# Tuning the transverse speed of sound of PbF2 (fluorite) by share of Pb replaced by Sr

The aim is the share of Pb replaced by Sr that brings the transverse speed of sound of PbF2 (fluorite) to 1.75 km/s within 0.05 km/s. The calculations use PBEsol in VASP 6.6.1. Calculations are available only at 0, 25, 50, 75 and 100 %.

The first run, at 75 %, gives 2.44 km/s. The value is too high. One run cannot indicate the direction, so we add a second run at 25 %, which gives 1.92 km/s. A straight line through the last two runs reaches the target at about 9 %. The nearest available setting, 0 %, gives 1.74 km/s. This result lies within the tolerance, which ends the search after three runs.